**Finding the strain along [110] under uniaxial stress that gives Si4GeC5 (I-4m2) a chosen volume per atom**

Using PET-OMat-S+D3(BJ) in UPET, we search for the strain along [110] under uniaxial stress at which the volume per atom of Si4GeC5 (I-4m2) comes to 10.70 Å³, allowing a deviation of 0.01 Å³. Our calculations admit no settings other than -2.4, -1.2, 0, +1.2 and +2.4 %.

The search opens with a run at 0 %. It yields 10.57 Å³. The value so far is too low. Since stretching a crystal usually gives it more volume, the next run moves to +1.2 %, which gives 10.63 Å³. A linear estimate from the last two runs places the target near +2.6 %. We run at +2.4 %, the closest available setting, and obtain 10.70 Å³. The value falls within the tolerance, which concludes the search.